The task is to find, among 11 crystals of three elements, a crystal with a maximum zone-centre phonon frequency without LO shift of 267.89 cm⁻¹. The tolerance is 20.00 cm⁻¹. The calculations use PET-OMat-S+D3(BJ) in UPET 0.3.1, one candidate at a time.

Earlier calculations give the volume per atom of each candidate. The table lists them.

```
candidate	structure	volume per atom (Å³)
In2SeS	P-3m1	27.87
LaAlO3	R-3c	10.90
AuSi2P3	Imm2	18.82
Mo2TeSe3	Cm	20.97
CdHg3I8	P-42m	40.16
Al2TeSe	P-6m2	27.50
MgZnO2	P3m1	12.01
Hf3Se5S	Cm	23.88
In2BN3	Cmc2_1	11.44
GaInTe2	P6_3mc	32.52
SiGeO4	Cmmm	8.71
```

Within crystals of three elements, crystals with a larger volume per atom mostly show a lower maximum zone-centre phonon frequency without LO shift. This comes from earlier results. It guides which candidate we try.

First, GaInTe2 is calculated. Its maximum zone-centre phonon frequency without LO shift is 240.27 cm⁻¹. Since the result is too low, the next candidate has a smaller volume per atom. It is In2SeS, whose volume per atom is 27.87 Å³. The calculation gives 275.86 cm⁻¹. The value meets the target of 267.89 cm⁻¹. The search ends with this crystal.